We search for the biaxial strain in the (001) plane that brings the volume per atom of V3Sn (Pm-3n) to 15.407 Å³ ± 0.010 Å³, using PBE in VASP 6.6.1. Only 0, +0.5, +1 and +1.5 % can be used as settings for the runs.

The first run, at +1.5 %, gives 15.476 Å³. The value so far is too high. Since stretching a crystal usually gives it more volume, the next run uses +0.5 %, which gives 15.339 Å³. The last two runs, joined by a straight line, point to about +1.00 %. At +1 %, the nearest setting available, the result is 15.401 Å³. With the result this close to 15.407 Å³, within the tolerance, no further runs are needed. The search took three runs.